For Si4Ge7Sn (Cm), the biaxial strain in the (010) plane is varied until the calculated density equals 4.39 g/cm³ within 0.01 g/cm³. All runs use PBE in GPAW. Calculations are available only at the settings -2.25, -1.5, -0.75 and 0 %.

The initial run is made at 0 % and gives 4.34 g/cm³. At this stage the value was too low. It is known that stretching a crystal usually lowers its density. The search therefore turned to −1.5 %, and the result was 4.44 g/cm³. The last two results, joined by a straight line, point to about −0.75 %. Since the nearest available setting is −0.75 %, the next run is made there. It gives 4.39 g/cm³. With 4.39 g/cm³ at −0.75 %, the target of 4.39 g/cm³ is reached, and the search is complete after three runs.